Problem: which of 15 crystals that contain aluminium has a band gap of 4.759 eV, within 0.200 eV? I calculate the band gap with PW91 in ABINIT 10.8.3, one candidate at a time. All structures were first relaxed with PBEsol, and I used them as they were. I use the known mean atomic mass of the candidates, given in the following table.

```
candidate             mean atomic mass (u)
Al2Pt (antifluorite)                  83.0
AlSbP2 (Cm)                           52.7
AlGa2InSb4 (P3m1)                     96.0
GaAl3N4 (Cm)                          25.8
AlGa2N3 (P6_3mc)                      34.7
GaAl3As4 (P3m1)                       56.3
Al3InO6 (R3)                          29.2
RbAlH8N4 (P4/n)                       12.6
YAlInN3 (Amm2)                        45.5
Al3GaO6 (R3)                          24.7
ScAl2 (cubic Laves)                   33.0
Al3GaSb4 (P3m1)                       79.7
Y3AlO6 (R3)                           39.0
GaAlP2 (R3m)                          39.7
InAlN2 (R3m)                          42.5
```

I choose using a trend from earlier results for crystals that contain aluminium: where the mean atomic mass is higher, the band gap is mostly smaller.

My first choice is YAlInN3, which gives 0.000 eV. To bring the value up I need a lower mean atomic mass, so I calculate Al3GaO6 (24.7 u) and find 4.892 eV. This is the crystal I was looking for, found after two runs.